This brief records a search for the pressure that brings the mean nearest-neighbour distance of VNi2 (Immm) to 2.475 Å, to within 0.001 Å, using PET-OMAD-S as implemented in UPET. The runs were restricted to 0, 1.5, 3 and 4.5 GPa, and no other settings can be evaluated.

Starting at 4.5 GPa, the value obtained is 2.472 Å. At this stage the result is too low. It is known that pressure usually brings the atoms closer together. The search therefore moves to 1.5 GPa, where the value is 2.483 Å. A linear estimate from the last two results places the target near 3.7 GPa. At 3 GPa, the closest setting available, the value is 2.477 Å. Between 3 GPa and 4.5 GPa, two neighbouring settings, the result passes through the target of 2.475 Å. Neither setting, however, gives a value within the tolerance, so the search finds no match. The nearest value is 2.477 Å, obtained with 3 GPa. Interpolating linearly gives an estimate of about 3.6 GPa for the target.